The question here: at what biaxial strain in the (001) plane does the mean nearest-neighbour distance of NaSr2LaTi4O12 (P-42m) reach 2.100 Å, within 0.001 Å? We answer it with PBE calculations in VASP. In this set of calculations, runs are possible at -1.6, -0.8, 0, +0.8 and +1.6 % and nowhere in between.

Starting at 0 %, we obtain 2.092 Å. We are too low at the moment. Recall that stretching a crystal usually moves its atoms apart. Following that, we try +0.8 % next, which gives 2.096 Å.

A linear estimate from the last two points puts the target near +1.60 %, so we run at +1.6 %, the closest setting, and get 2.100 Å. This is within the tolerance, and no further runs are needed.